# Finding the share of As replaced by P at which GaAlAs2 (Pmc2_1) reaches a target density

The goal is a density of 4.14 g/cm³ for GaAlAs2 (Pmc2_1), within 0.05 g/cm³, by adjusting the share of As replaced by P. The runs below were done with GFN1-xTB in tblite 0.8.0. Runs can be set up at 0, 25, 50 and 75 %, but not at any setting other than these.

The first run, at 0 %, gives 4.49 g/cm³.

The first run used a setting at one end of the range, and its value came out too high. That leaves only the settings on one side, so the next run uses 25 %. It gives 4.15 g/cm³. That is within tolerance of the target, so the search stops here.